### Searching crystals that contain gallium for a wanted formation energy

The aim is to find, among 10 crystals that contain gallium, a crystal whose formation energy is −1.869 eV/atom within 0.090 eV/atom. We calculate one candidate after another, using MACE-MPA-0 in MACE 0.3.16.

The following table summarises what earlier calculations tell us about the volume per atom of each candidate.

| candidate | structure | volume per atom (Å³) |
|---|---|---|
| AlGaAg2S4 | I-42m | 21.860 |
| Al4GaIn3O12 | R3 | 10.280 |
| LuGaPb | Imma | 25.259 |
| Sc2AlGaSiO8 | Cm | 10.717 |
| NaGaGe2O6 | C2/c | 12.018 |
| Al2GaP3 | Cmc2_1 | 20.898 |
| LaGa3 | Cu3Au type | 22.323 |
| GaNiPtRe | F-43m | 14.299 |
| Ga4SbAs5 | Cm | 24.946 |
| GaRh5P | P4/mmm | 14.230 |

To choose the next candidate, we rely on a trend seen in earlier results for crystals that contain gallium: a larger volume per atom mostly comes with a higher formation energy. We start with GaNiPtRe, which gives 0.131 eV/atom. The result is above the target, so we pick a crystal with a smaller volume per atom. Al4GaIn3O12, at 10.280 Å³, gives −2.423 eV/atom. Going by a linear estimate through the last two results, the target lies at a volume per atom near 11.152 Å³. Among the remaining crystals, Sc2AlGaSiO8 is closest with 10.717 Å³, and it gives −2.917 eV/atom. For Sc2AlGaSiO8 the result moved the wrong way, against the rule of thumb, which shows that the volume per atom does not settle everything. The search continues. To bring the result up, we choose GaRh5P, whose volume per atom is larger at 14.230 Å³. The calculation gives −0.413 eV/atom. A linear estimate from the last two results places the target near a volume per atom of 12.187 Å³. The closest remaining candidate is NaGaGe2O6, at 12.018 Å³, which gives −1.921 eV/atom. This is the crystal we were looking for, and the search ends here.